Tuning the density of GaInP2 (R3m) by biaxial strain in the (10-10) plane

Calculations with GFN1-xTB in tblite are used to find a suitable biaxial strain in the (10-10) plane for GaInP2 (R3m). The target is a density of 4.43 g/cm³. The tolerance is 0.01 g/cm³. Calculations are restricted to the settings -3.6, -2.4, -1.2 and 0 %.

Run one uses 0 %. It yields 4.24 g/cm³.

The current value is too low. It is known that stretching a crystal usually lowers its density. The search therefore moves to -2.4 %, which gives 4.36 g/cm³.

The last two results define a straight line. This line meets the target at about -3.8 %. The next run uses the nearest setting, -3.6 %, and gives 4.43 g/cm³.

The target of 4.43 g/cm³ is reached within the tolerance. The search stops after three runs.